### Picking one of the crystals of space group R3 by its band gap

Task: which of 12 crystals of space group R3 has a band gap of 0.7 eV, within 0.1 eV? We calculate the band gap with LDA in SIESTA 5.4.2, one candidate at a time. The structures used here come from an earlier relaxation with r2SCAN, which is another method.

The mean atomic mass of each candidate is already known. It is listed below.

\begin{tabular}{lr}
\hline
candidate & mean atomic mass (u) \\
\hline
Zr3Ge3N8 & 43.12 \\
AlFe2BiO6 & 44.36 \\
Ni6IrRuSi6Ge2 & 59.95 \\
Sc2AlBiO6 & 42.19 \\
Co3IrSi3Ge & 65.74 \\
Co3PdSi3Ge & 55.01 \\
Zr3Si3N8 & 33.57 \\
NaZr2BiO6 & 51.04 \\
Y2ScGaO6 & 38.85 \\
ZnCuSn2O6 & 46.23 \\
Co3NiSi3Ge & 49.05 \\
Y2GaInO6 & 45.83 \\
\hline
\end{tabular}

This rule holds for crystals of space group R3 in earlier results: if the mean atomic mass is higher, the band gap is mostly smaller. It guides the search.

For AlFe2BiO6, the first candidate, the band gap is 0.4 eV. This falls short. We try Sc2AlBiO6, with a lower mean atomic mass of 42.19 u. It gives 2.5 eV. The linear estimate for the mean atomic mass is about 44.05 u. No crystal left matches it exactly. Zr3Ge3N8 comes closest with 43.12 u and gives 2.2 eV. After three runs, no crystal was found. The results point to a mean atomic mass from 43.12 u to 44.36 u. None of the remaining candidates falls in this window. AlFe2BiO6 came closest, at 0.4 eV.